Goal: find the biaxial strain in the (0001) plane at which MoS2 (P6_3/mmc) has a band gap of 0.83 eV, within 0.02 eV. We use r2SCAN calculations in Quantum ESPRESSO. Before these calculations, all structures had been relaxed with PBE+D3(BJ). The data set covers -1.5, 0, +1.5 and +3 % and no other settings.

At 0 %, the first run gives 0.89 eV. This is above the target, and the direction is not yet known. The next run is at +1.5 % and gives 0.83 eV. This matches the target of 0.83 eV within the tolerance. The search stops after two runs.